# A target formation energy among crystals that contain zinc

Which of 11 crystals that contain zinc has a formation energy of -0.542 eV/atom, within 0.080 eV/atom? Candidates are calculated one at a time with SevenNet-l3i5+D3(BJ) using SevenNet 0.13.0. Previously calculated values of the mean nearest-neighbour distance are shown below. Each row is one candidate.

```
candidate	mean nearest-neighbour distance (Å)
Zn5TeSe2S2 (I-4m2)	2.419
Mg5ZnHg4Te6S4 (Pm)	2.627
Zn3AlGaO6 (R3m)	1.945
Zn3CdHgS5 (R3m)	2.374
MgZnGe2O6 (Pmc2_1)	1.930
HfZn2SiO6 (R3)	1.872
Mg3ZnO4 (Pm-3m)	2.118
Zn3HgPbS5 (R3m)	2.413
Mg4ZnO5 (R-3m)	2.104
Zn2CdO3 (Imm2)	2.023
MgZnO2 (R-3m)	2.117
```

Among crystals that contain zinc, a larger mean nearest-neighbour distance usually goes with a higher formation energy. The search uses this to pick the next candidate.

The first candidate is Zn3CdHgS5. Its formation energy comes out as -0.671 eV/atom. This lies below the target. Next is Zn3HgPbS5, whose mean nearest-neighbour distance is larger, at 2.413 Å. Its result is -0.597 eV/atom. This crystal is the one that was searched for.